Task: search 11 crystals of space group Pmm2 for a maximum zone-centre phonon frequency without LO shift of 251 cm⁻¹ within 30 cm⁻¹, running SevenNet-l3i5 in SevenNet for one candidate at a time.

Start from mean nearest-neighbour distance, known for each candidate from earlier calculations.

| candidate | mean nearest-neighbour distance (Å) |
|---|---|
| Fe4Co3Ni | 2.44 |
| CuAg2Sb | 2.85 |
| ZrPd6Mo | 2.77 |
| BaHf2SnO6 | 2.17 |
| NbPb2BiO6 | 2.10 |
| TiNbN2 | 2.19 |
| Zr2HfAlN4 | 2.17 |
| FeCoNi | 2.43 |
| Ba2ZrTiS6 | 2.62 |
| MgHgTeSe | 2.71 |
| LiAlSn2O6 | 1.97 |

For crystals of space group Pmm2, earlier results show that those with a larger mean nearest-neighbour distance mostly have a lower maximum zone-centre phonon frequency without LO shift, so the choice follows mean nearest-neighbour distance.

Candidate 1 is Ba2ZrTiS6, which gives 397 cm⁻¹. The result is above the target, so we move to a larger mean nearest-neighbour distance and take ZrPd6Mo, at 2.77 Å. Result: 195 cm⁻¹. The last two results, on a straight line, meet the target at a mean nearest-neighbour distance of about 2.73 Å. Nearest among those left: MgHgTeSe, 2.71 Å, giving 246 cm⁻¹. This is the crystal sought, found after three runs.